# The density of CdMoTeO6 (P-42_1m) as a function of biaxial strain in the (001) plane

Using the unnamed code with PBE+D3(BJ), we search for the biaxial strain in the (001) plane giving CdMoTeO6 (P-42_1m) a density of 5.70 g/cm³, within 0.01 g/cm³. We can run at -1, 0, +1 and +2 % only.

We start at 0 % and obtain 5.63 g/cm³.

The value so far is too low. Since stretching a crystal usually lowers its density, the next run uses -1 %, which gives 5.70 g/cm³. That is close enough to the target of 5.70 g/cm³, and the search stops here.